Searching among indium-doped crystals that contain germanium for a wanted change in volume per atom

Which of 15 indium-doped crystals that contain germanium has a change in volume per atom of 0.96 %, within 0.20 %? To find out, the change in volume per atom is calculated for one candidate at a time with r2SCAN in GPAW. Before the search begins, it helps to recall the distance to the site's neighbours of each candidate, which earlier calculations have already provided. These values are given in the following table.

<table>
<tr><th>candidate</th><th>crystal structure</th><th>defect</th><th>mean distance to neighbours (Å)</th></tr>
<tr><td>Ge2SnTe3</td><td>Cm</td><td>In-doped, cell of 24 atoms</td><td>3.16</td></tr>
<tr><td>Ge2SiN4</td><td>P2_1/m</td><td>In-doped, cell of 28 atoms</td><td>2.03</td></tr>
<tr><td>Ge4SnC</td><td>P3m1</td><td>In-doped, cell of 24 atoms</td><td>2.57</td></tr>
<tr><td>Ge</td><td>P6_3/mmc</td><td>In-doped, cell of 32 atoms</td><td>2.56</td></tr>
<tr><td>HfGeSn2O8</td><td>Immm</td><td>In-doped, cell of 24 atoms</td><td>2.13</td></tr>
<tr><td>SiGe</td><td>Pmma</td><td>In-doped, cell of 32 atoms</td><td>2.55</td></tr>
<tr><td>AlGeP</td><td>P3m1</td><td>In-doped, cell of 24 atoms</td><td>2.58</td></tr>
<tr><td>Si7Ge2C3</td><td>Cm</td><td>In-doped, cell of 36 atoms</td><td>2.48</td></tr>
<tr><td>Si5GeSn2</td><td>P-42m</td><td>In-doped, cell of 32 atoms</td><td>2.58</td></tr>
<tr><td>ZnGeP2</td><td>I-42d</td><td>In-doped, cell of 40 atoms</td><td>2.52</td></tr>
<tr><td>GeSnO4</td><td>P-42_1m</td><td>In-doped, cell of 24 atoms</td><td>2.11</td></tr>
<tr><td>ZnGeO3</td><td>R3c</td><td>In-doped, cell of 40 atoms</td><td>2.11</td></tr>
<tr><td>ZrHfGe2O8</td><td>I-4</td><td>In-doped, cell of 24 atoms</td><td>2.03</td></tr>
<tr><td>Ru4Si3Ge</td><td>R3</td><td>In-doped, cell of 32 atoms</td><td>2.80</td></tr>
<tr><td>Mg2Ge</td><td>antifluorite</td><td>In-doped, cell of 24 atoms</td><td>2.81</td></tr>
</table>

Since earlier results for indium-doped crystals that contain germanium show that a larger distance to the site's neighbours mostly goes with a smaller change in volume per atom, the distance to the site's neighbours of each candidate serves as a guide in choosing which one to try.

For the first candidate, In-doped HfGeSn2O8, the change in volume per atom is found to be 1.46 %. That result is too high, so a crystal with a larger distance to the site's neighbours comes next: In-doped Si7Ge2C3, whose distance to the site's neighbours is 2.48 Å. It gives 1.00 %. With that, the search is over, since this crystal matches the target within the tolerance after two runs.